At which share of Ga replaced by Al does GaN (zinc blende) have a lattice parameter a of 4.3718 Å, to within 0.0060 Å? Calculations with r2SCAN in the unnamed code are used to answer this. Runs are possible only at the following settings: 0, 37.5, 50, 75 and 100 %.

The first run, at 0 %, gives 4.4979 Å. Starting from an end setting gave a result that is too high. The search therefore proceeds in the one direction left open, to 50 %, where the result is 4.4332 Å. Following a linear estimate from the last two results, the target lies near 97 %, so the next run is at 100 %. It gives 4.3698 Å. The search is complete after three runs, since the value meets the tolerance.

In the table that follows, each run described so far is listed in the order in which it was made.

| share replaced (%) | a (Å) |
|---|---|
| 0 | 4.4979 |
| 50 | 4.4332 |
| 100 | 4.3698 |